## Finding the thickness of a film with (010) faces that gives NiSb2 (Pnnm) a wanted density of states near the Fermi level

We want to find the thickness of a film with (010) faces at which NiSb2 (Pnnm) attains a density of states near the Fermi level of 0.553 states/eV per atom, to within 0.001 states/eV per atom. This is done with a series of calculations using PBE in VASP 6.6.1. The calculations, however, can only be carried out at 6.4, 9.6, 12.7 and 15.9 Å, and at no other settings.

Starting at 6.4 Å, we obtain 0.902 states/eV per atom. With the first setting at the end of the range giving a value that is too high, there is only one direction left in which to look. The search therefore continues with 9.6 Å, which yields 0.553 states/eV per atom. The result is close enough to the target value of 0.553 states/eV per atom to fall within the tolerance, and the search is complete after two runs.